## Search among crystals that contain zinc for a given longitudinal speed of sound

Using optPBE-vdW in VASP 6.6.1, the longitudinal speed of sound is calculated for candidates from 8 crystals that contain zinc in turn until one lies within 0.1 km/s of 4.0 km/s. The table lists the volume per atom of each candidate, taken from earlier calculations.

| candidate | structure | volume per atom (Å³) |
|---|---|---|
| ZnAlPSe | R3m | 22.3 |
| Zn2AlAgTe4 | I-42m | 30.9 |
| ZnAlSbSe | R3m | 27.4 |
| Zn3Be2Se4S | I-4m2 | 20.6 |
| Zn2AlAuTe4 | I-42m | 30.6 |
| Zn2GaPN4 | I-4 | 11.0 |
| NaZn2AlTe4 | I-42m | 32.4 |
| ZnAlSeN | R3m | 16.2 |

The candidates are crystals that contain zinc. For such crystals that contain zinc, earlier results link a larger volume per atom with a lower longitudinal speed of sound in most cases. The choice relies on this link. The search starts with NaZn2AlTe4, which gives 3.4 km/s. To bring the value up, Zn2AlAuTe4 is calculated next, with a smaller volume per atom of 30.6 Å³. It yields 3.5 km/s. Joining the two most recent results by a straight line indicates a volume per atom of about 21.6 Å³. Among those left, ZnAlPSe (22.3 Å³) lies nearest and gives 5.6 km/s. Fitting a straight line to the last two points gives a target volume per atom near 28.6 Å³. ZnAlSbSe, with 27.4 Å³, is the nearest candidate left and gives 4.3 km/s. No remaining candidate has a volume per atom between 27.4 Å³ and 30.6 Å³, which is where the results and the search rule place the wanted crystal. The search therefore ends without a match after four runs. Of the crystals computed, ZnAlSbSe came closest, with 4.3 km/s.